At which thickness of a film with (110) faces does the electron affinity of AlN (zinc blende) reach 3.125 eV, within 0.001 eV? Answered by LDA calculations in CP2K. The input structures are r2SCAN relaxed structures. Choice of setting is restricted to 4.6, 9.3, 13.9 and 18.6 Å.

Run 1, at 4.6 Å, gives 3.680 eV. Too high at the first run, which used the outermost setting. The next run therefore uses 13.9 Å and gives 3.123 eV. Between 4.6 Å and 13.9 Å the target is crossed. Next 9.3 Å, giving 3.126 eV. This is within tolerance, and the search ends after three runs.